### Finding the pressure that gives BaCaHf2O6 (P4/mmm) a target lattice parameter a

Target: a lattice parameter a of 5.812 Å for BaCaHf2O6 (P4/mmm), to within 0.005 Å, by varying the pressure. Calculations were done with PBE in SIESTA 5.4.2. Only 0, 3, 6 and 9 GPa can be used as settings for the runs.

The first run, at 0 GPa, gives 5.881 Å.

Because pressure usually shortens the lattice parameters, a result that is too high calls for a move towards 3 GPa. That run gives 5.847 Å.

A straight line through the last two runs reaches the target at about 6.1 GPa. The nearest available setting is 6 GPa, which gives 5.815 Å.

That meets the tolerance, and the search finishes after three runs.

All runs are collected in the following table, in the order in which they were performed.

| pressure (GPa) | a (Å) |
|---|---|
| 0 | 5.881 |
| 3 | 5.847 |
| 6 | 5.815 |